**Screening crystals of four elements by volume per atom**

We calculate the volume per atom of 14 crystals of four elements with PBE in VASP, one candidate at a time, until one comes within 1.0 Å³ of 13.0 Å³.

Each candidate's mean atomic mass is available from the outset and is listed below.

```
candidate             mean atomic mass (u)
GdCo2GeSn (I4mm)                      93.3
LaAlSi2O7 (C2/m)                      30.4
TiTaCuRu (F-43m)                      98.4
Y3Sc4InN8 (Pm)                        42.1
Ge4PbTe3Se2 (I4mm)                   103.8
Li2LuInI6 (Fm-3m)                    106.5
Al8NiAgIr2 (C222)                     63.9
Ti4AlCuSe8 (F-43m)                    65.3
Ba2Zr2Te3Se3 (P-6m2)                 107.7
GeSb2Te2Se2 (I-4m2)                  104.2
LuZrNbAl (Pmm2)                       96.5
Sr2ZrHfO6 (P4mm)                      54.1
Zr2HfCN2 (I4/mmm)                     66.8
Hg8Te3Se2S3 (P4mm)                   140.1
```

Earlier results for crystals of four elements show that those with a higher mean atomic mass mostly have a larger volume per atom. This guides which candidate to try next. We start with Ti4AlCuSe8, which gives 21.6 Å³. Above target. Going to a lower mean atomic mass, we calculate Y3Sc4InN8 (42.1 u) and get 13.0 Å³. This crystal meets the target within the tolerance. The search took two runs in total.